The pressure at which the density of ZrHfSi2O8 (I-4m2) reaches 5.919 g/cm³, within 0.010 g/cm³, was determined by calculations with r2SCAN in the unnamed plane-wave code. Only 0, 3, 6 and 12 GPa are available as settings for these runs.

The search was started at 0 GPa, where 5.782 g/cm³ was obtained. It is known that pressure raises the density. With the current value too low, the search was therefore moved to 6 GPa, where 5.926 g/cm³ was found. The target of 5.919 g/cm³ is met within the tolerance, so no further runs were needed.